Which strain along [001] under uniaxial stress gives Ba2TaBiO6 (Fm-3m) a density of 7.757 g/cm³, to within 0.009 g/cm³? Calculations with PBE in Quantum ESPRESSO 7.5 are used to find out. Consider only -2, -1, 0, +1 and +2 %, since runs at any other setting are not possible here.

We begin at 0 % and obtain 7.729 g/cm³.

The current result is too low. It is known that stretching a crystal usually lowers its density. The search therefore moves to -1 %, which gives 7.775 g/cm³. Result. Between -1 % and 0 % there is no further setting, and the target 7.757 g/cm³ lies between their results. Neither is within the tolerance. The best available choice is -1 %, which gives 7.775 g/cm³. Interpolating linearly, the target corresponds to about -0.6 %.